Calculations with PBEsol in the unnamed code are used to find which of 12 films with (001) faces has a net spin moment per atom of 1.1 μB. Candidates are taken one by one, and a deviation of up to 0.1 μB is accepted.

The density of states near the Fermi level of each candidate is known from earlier calculations:

```json
[
  {"candidate": "CrFe2MoSi4(001)", "crystal structure": "–", "film": "9 Å, Cr at the surface", "DOS within 0.2 eV of the Fermi level (states/eV per atom)": 0.759},
  {"candidate": "TiCr2S4(001)", "crystal structure": "C2/m", "film": "5.3 Å", "DOS within 0.2 eV of the Fermi level (states/eV per atom)": 0.758},
  {"candidate": "FeCo(001)", "crystal structure": "Imma", "film": "4.0 Å", "DOS within 0.2 eV of the Fermi level (states/eV per atom)": 0.787},
  {"candidate": "Co2Cu(001)", "crystal structure": "P2/m", "film": "18.2 Å", "DOS within 0.2 eV of the Fermi level (states/eV per atom)": 1.081},
  {"candidate": "FeCo4Ni4(001)", "crystal structure": "I4/mmm", "film": "5.2 Å", "DOS within 0.2 eV of the Fermi level (states/eV per atom)": 1.457},
  {"candidate": "CrB(001)", "crystal structure": "Cmcm", "film": "8.7 Å", "DOS within 0.2 eV of the Fermi level (states/eV per atom)": 0.749},
  {"candidate": "Co(001)", "crystal structure": "fcc", "film": "3.5 Å", "DOS within 0.2 eV of the Fermi level (states/eV per atom)": 1.234},
  {"candidate": "AlCo(001)", "crystal structure": "C2/m", "film": "11.6 Å", "DOS within 0.2 eV of the Fermi level (states/eV per atom)": 0.858},
  {"candidate": "NbVSe4(001)", "crystal structure": "P2_1/c", "film": "8.6 Å", "DOS within 0.2 eV of the Fermi level (states/eV per atom)": 0.462},
  {"candidate": "Co3B(001)", "crystal structure": "Pnma", "film": "10.9 Å", "DOS within 0.2 eV of the Fermi level (states/eV per atom)": 1.052},
  {"candidate": "SrVPbO4(001)", "crystal structure": "–", "film": "13 Å, Pb at the surface", "DOS within 0.2 eV of the Fermi level (states/eV per atom)": 0.397},
  {"candidate": "Al3Fe4(001)", "crystal structure": "I4/mmm", "film": "9.8 Å", "DOS within 0.2 eV of the Fermi level (states/eV per atom)": 0.741}
]
```

The search relies on a trend seen in earlier results for films with (001) faces. Those with a higher density of states near the Fermi level mostly have a larger net spin moment per atom.

FeCo4Ni4(001) is calculated first. The result is 1.4 μB.

The result is above the target. A crystal with a lower density of states near the Fermi level is next, Co(001) at 1.234 states/eV per atom, and it gives 1.8 μB.

The rule of thumb fails for Co(001), whose result moved away from the target. The density of states near the Fermi level is only part of the picture. The search goes on. Since the value is too high, AlCo(001) is chosen next for its lower density of states near the Fermi level, 0.858 states/eV per atom. It gives 0.2 μB.

A straight line through the last two results reaches the target at a density of states near the Fermi level near 1.070 states/eV per atom. Next is Co2Cu(001), closest at 1.081 states/eV per atom, which gives 1.1 μB.

That settles it: this is the crystal that was looked for.